The aim is to find the strain along [100] under uniaxial stress at which TiSi2 (Fddd) has a density of 4.002 g/cm³, to within 0.004 g/cm³. Each run uses optB88-vdW in CP2K 2026.2. Calculations are available only at -1.5, -0.75, 0, +0.75 and +1.5 %.

The first run, at 0 %, gives 3.981 g/cm³.

The value so far is too low. Since stretching a crystal usually lowers its density, the next setting is -0.75 %. It gives 4.002 g/cm³. The search ends here, after two runs. The result is within the tolerance.